The volume per atom of Ge (diamond) should come to 24.1 Å³, within 0.1 Å³. Runs with PET-MAD-S 1.6 in UPET search for the biaxial strain in the (111) plane that gives it. Calculations can be done at 0, +1, +2 and +3 % and at no other settings.

At 0 %, the first run gives 23.0 Å³. Because stretching a crystal usually gives it more volume, a value that is too low points to +2 % as the next setting. It gives 23.7 Å³. The linear estimate from the last two runs is about +3.1 %, so the next run is at +3 %, the nearest setting: 24.1 Å³. The result is within tolerance, which ends the search after three runs.

In order of execution, the runs described above were:

| strain (%) | volume per atom (Å³) |
|---|---|
| 0 | 23.0 |
| 2 | 23.7 |
| 3 | 24.1 |